The task is to find the biaxial strain in the (110) plane at which the density of Ti2N (rutile) reaches 5.129 g/cm³, within 0.010 g/cm³. Calculations with MACE-MPA-0 in MACE answer this. Calculations are available only at -3, -2, -1 and 0 %.

The starting point is 0 %. There the value is 4.935 g/cm³.
A result that is too low calls for a change of setting. The change is chosen because stretching a crystal usually lowers its density. −2 % is taken next. It yields 5.065 g/cm³.
A linear estimate gives about −3.0 %. The run is made at −3 %, as close as the settings allow. The result is 5.129 g/cm³.
This is within the tolerance. The search ends here.

The table below lists all runs described above, in the order in which they were made.

```json
[
  {"strain (%)": 0, "density (g/cm³)": 4.935},
  {"strain (%)": -2, "density (g/cm³)": 5.065},
  {"strain (%)": -3, "density (g/cm³)": 5.129}
]
```